Calculations with PBEsol in VASP 6.6.1 were used to determine the biaxial strain in the (010) plane at which CuHg3S4 (Pmm2) attains a density of 7.08 g/cm³, within 0.01 g/cm³. Within this study, runs can be made at -2, -1, 0, +1 and +2 % and at no other setting.

Our initial setting of 0 % gives 7.21 g/cm³. At this stage the result was too high. It is known that stretching a crystal usually lowers its density, so +1 % was chosen next, giving 7.14 g/cm³. Linear estimation from the last two results places the target near +1.9 %, so we ran +2 %, which yields 7.07 g/cm³. With 7.07 g/cm³ at +2 %, the search ends after three runs.